## Finding a match for a given degree of spin polarisation near the Fermi level in crystals of space group P-4m2

Task: find which of 8 crystals of space group P-4m2 has a degree of spin polarisation near the Fermi level of 96.55 %, within 2.00 %. The degree of spin polarisation near the Fermi level is calculated for one candidate at a time, with LDA in the unnamed code.

Earlier calculations give the volume per atom of each candidate:

| candidate | volume per atom (Å³) |
|---|---|
| MnCoNi3Pd3 | 11.893 |
| Cr2SeO | 14.695 |
| HfVO4 | 9.700 |
| V3Fe3Co2 | 10.933 |
| Fe2Co3Ni3 | 10.197 |
| La2Mn3AuSi4 | 16.712 |
| La2Fe3AuSi4 | 16.138 |
| La2Co3AuSi4 | 16.039 |

Guide for the choice: among crystals of space group P-4m2, a larger volume per atom has mostly come with a lower degree of spin polarisation near the Fermi level in earlier results.

First candidate: La2Mn3AuSi4. Its degree of spin polarisation near the Fermi level is 18.34 %. Too low, so we look for a smaller volume per atom. Fe2Co3Ni3 has 10.197 Å³. It gives 29.83 %. The value falls short. A crystal with a smaller volume per atom should help. HfVO4, at 9.700 Å³, gives 96.97 %. This is the crystal in question, and the search is done.